The question is at which biaxial strain in the (11-20) plane the minimum direct gap of Zn2SiSnO6 (R3) reaches 1.863 eV, within 0.030 eV. This can be answered with calculations using PBEsol in VASP. Of all the settings one might want, only 0, +1.2, +2.4 and +3.6 % can actually be computed.

I started at +3.6 %, which gives 1.493 eV.

The first run used a setting at one end of the range, and its value came out too low. That leaves only the settings on one side, so the next run uses +1.2 %. It gives 1.863 eV. That is within tolerance of the target, so the search stops here.